### Selection of a crystal with a given net spin moment per atom from crystals that contain gallium

A net spin moment per atom of 1.03 μB, within 0.04 μB, is looked for among 10 crystals that contain gallium. Candidates are calculated singly with PBE in CP2K. From earlier calculations, the following values of volume per atom are available for the candidates:

```
candidate     structure  volume per atom (Å³)
GaFeNiPt          F-43m                13.557
AlGaCoPd           P4mm                13.344
TiGaO3              R3c                10.646
MnGaCo2         Heusler                11.838
GaCuF4             R-3m                11.595
GaInCuO4            R3m                12.227
MnGaPt2         Heusler                15.178
MnGaNiPt          F-43m                13.870
GaCuO2             P3m1                12.725
MnGaPt     half-Heusler                18.130
```

Earlier results for crystals that contain gallium show that those with a larger volume per atom mostly have a larger net spin moment per atom. This was used to guide the choice of candidates.

A first calculation for GaCuF4 yields 0.02 μB.

Since the value is too low, a larger volume per atom is looked for. MnGaPt2 (15.178 Å³) is chosen and gives 1.06 μB.

With this, the sought crystal is found, and no further candidates were calculated.